In this example, runs with PBEsol in VASP are made at different settings of share of Cl replaced by I until the mean nearest-neighbour distance of MgCdCl4 (single layer) lies within 0.0200 Å of 2.7763 Å. The admissible settings are 0, 25, 62.5, 75 and 100 %, and no values between them are computed.

We begin at 62.5 %, which yields 2.7336 Å.

With the value below the target and no trend yet known, the next run is at 75 %. It yields 2.7880 Å.

The run at 75 % gives 2.7880 Å, close enough to 2.7763 Å. The search ends here after two runs.

By interpolation, 2.7763 Å itself corresponds to about 72.3 %.